Looking for a mean nearest-neighbour distance of 1.5216 Å within 0.0300 Å among 13 crystals that contain nitrogen, calculating one candidate at a time with r2SCAN+D3(BJ) in VASP.

The mean atomic mass of each candidate is already known:

```json
[
  {"candidate": "Cu3N (ReO3 type)", "mean atomic mass (u)": 51.2},
  {"candidate": "Te2H3C4NO (P-1)", "mean atomic mass (u)": 30.6},
  {"candidate": "AlB5P3N3 (P3m1)", "mean atomic mass (u)": 18.0},
  {"candidate": "AuC2N3 (Cmcm)", "mean atomic mass (u)": 43.8},
  {"candidate": "AlBN2 (P-4m2)", "mean atomic mass (u)": 16.5},
  {"candidate": "Ga3AlN4 (P-4m2)", "mean atomic mass (u)": 36.5},
  {"candidate": "Al2B2PN3 (Fmm2)", "mean atomic mass (u)": 18.6},
  {"candidate": "AlGa2B3N6 (P3m1)", "mean atomic mass (u)": 23.6},
  {"candidate": "AlIn3N4 (P-43m)", "mean atomic mass (u)": 53.4},
  {"candidate": "NiH12C12N2Cl4 (P-1)", "mean atomic mass (u)": 12.4},
  {"candidate": "MoN (C2/m)", "mean atomic mass (u)": 55.0},
  {"candidate": "AlB5AsN5 (Cm)", "mean atomic mass (u)": 18.8},
  {"candidate": "AlGaB10As2N10 (P1)", "mean atomic mass (u)": 20.6}
]
```

For crystals that contain nitrogen, past results show mean atomic mass and mean nearest-neighbour distance mostly rising together: a higher mean atomic mass, a larger mean nearest-neighbour distance. That steers the search.

We started with MoN. Its mean nearest-neighbour distance comes out at 2.0770 Å. The last result is above the target, so the search moves to a lower mean atomic mass. AlGaB10As2N10, with 20.6 u, gives 1.5313 Å. That settles it: this is the crystal we were looking for.